Out of 10 films that contain boron, I wanted one whose work function came to 5.09 eV within 0.07 eV. I ran PBEsol calculations in GPAW, one candidate after another. For each candidate, the mean nearest-neighbour distance from earlier calculations is shown in the table.

```
candidate,crystal structure,film,mean nearest-neighbour distance (Å)
YB2(11-20),–,"12 Å, Y at the surface",2.06
W2B(101),I4/mcm,7.2 Å,2.28
SrB6(110),Pm-3m,8.9 Å,1.87
NiB(001),Cmcm,4.5 Å,1.92
Y5Sc2B14(11-20),–,"12 Å, Sc at the surface",2.05
ScTaB2(100),Pmn2_1,7.8 Å,2.06
LuB2(11-20),P6/mmm,9.6 Å,2.03
Zr3Hf2B10(11-20),–,"8 Å, Hf at the surface",2.01
ReB2(10-10),P6_3/mmc,7.5 Å,1.90
ZrB12(001),Fm-3m,7.4 Å,1.74
```

For films that contain boron, a larger mean nearest-neighbour distance had mostly gone with a smaller work function in earlier results. I chose candidates with that in mind. The first candidate was YB2(11-20), and its work function came out as 2.97 eV. Since the value was too low, I went for ZrB12(001), with a smaller mean nearest-neighbour distance of 1.74 Å. It came out at 5.36 eV. The result was above the target, so the next candidate needed a larger mean nearest-neighbour distance. I chose SrB6(110) (1.87 Å), which gave 4.92 eV. After three runs, I stopped the search with nothing found. The target was 5.09 eV. The results and the search rule put the wanted mean nearest-neighbour distance between 1.74 Å and 1.87 Å, and no candidate left untried had a mean nearest-neighbour distance there. The nearest we got was SrB6(110), with 4.92 eV.